## Finding the biaxial strain in the (111) plane that gives Au (fcc) a target in-plane stress

The aim is to find the biaxial strain in the (111) plane at which Au (fcc) has an in-plane stress of -0.9 GPa (tolerance 0.3 GPa). Calculations were run with PBEsol in GPAW 26.7.0. The available settings are limited to -1.5, -0.75, +0.75 and +1.5 %.

Run 1 is at +1.5 % and gives 2.1 GPa. It is known that more stretching needs more tensile stress. As the value at this point was too high, -0.75 % was chosen next and returned -1.1 GPa. This meets the target within the tolerance, and the search finished after two runs.